Using PBEsol in VASP, we looked for the strain along [11-20] under uniaxial stress at which the density of TaNbC2 (R-3m) equals 11.198 g/cm³ to within 0.009 g/cm³. Runs are only possible at the following settings: 0, +1, +2 and +3 %.

Starting from 0 %, the result is 11.254 g/cm³.
Our current value is too high. Physics points the way here: stretching a crystal usually lowers its density. Following that, we moved to +1 % and obtained 11.196 g/cm³.
This meets the tolerance, and the search is finished.